## Finding a crystal with a required net spin moment per atom among crystals that contain platinum

Our question is which of 9 crystals that contain platinum has a net spin moment per atom equal to 0.78 μB, within a tolerance of 0.04 μB. We answer it by calculating one candidate at a time, with BEEF-vdW in VASP 6.6.1. For each candidate, the volume per atom is known from earlier calculations and is shown below.

| candidate | structure | volume per atom (Å³) |
|---|---|---|
| Al7Co4NiPt2 | Pm | 12.726 |
| Al7Co5Pt2 | P2/m | 12.632 |
| FeCoPtMo | P4/nmm | 13.665 |
| Fe2NiPt5 | I4/mmm | 14.640 |
| Fe2PdPt5 | I4/mmm | 15.159 |
| Al7CoNi4Pt2 | Pm | 12.902 |
| Fe2CoPt5 | I4/mmm | 14.625 |
| Ni2Pt | CdI2 type | 13.034 |
| MnFe2Pt5 | I4/mmm | 14.998 |

Among crystals that contain platinum, a larger volume per atom has mostly gone together with a larger net spin moment per atom in earlier results. This helps us decide which candidate to try next.

We begin with Fe2CoPt5. Its net spin moment per atom comes out as 1.27 μB.

The result exceeds the target. Following the rule of thumb, we move to a smaller volume per atom and calculate FeCoPtMo, whose volume per atom is 13.665 Å³. The result is 1.00 μB.

From a straight line through the last two results we estimate a volume per atom of about 12.883 Å³. The best match among the remaining crystals is Al7CoNi4Pt2 (12.902 Å³), for which we find 0.04 μB.

Because this is too low, the next run is for Ni2Pt, a crystal with a larger volume per atom (13.034 Å³). It yields 0.54 μB.

In summary, the search closes without a result. The results so far and the guiding rule point to a volume per atom between 13.034 Å³ and 13.665 Å³, but no untried candidate lies in that range. Across four runs, the closest value was 1.00 μB, obtained for FeCoPtMo.